It is to be determined at which share of Sb replaced by As a lattice parameter c of 6.6956 Å ± 0.0300 Å is obtained for AlSb (wurtzite). PBEsol calculations are run in Quantum ESPRESSO 7.5 for this. The runs are restricted to 0, 16.7, 66.7, 83.3 and 100 %.

The search is started at 0 %, where 7.1430 Å results.

Too high a value was returned by the first run, made at an extreme setting. This left settings on a single side, of which 16.7 % was taken next. It gave 7.0486 Å.

A straight line through the last two runs reaches the target at about 79 %. The nearest available setting, 83.3 %, gives 6.6771 Å.

The target of 6.6956 Å is reached within the tolerance. No further settings were tried.

The runs are summarised below in the order in which they were made.

```json
[
  {"share replaced (%)": 0, "c (Å)": 7.1430},
  {"share replaced (%)": 16.7, "c (Å)": 7.0486},
  {"share replaced (%)": 83.3, "c (Å)": 6.6771}
]
```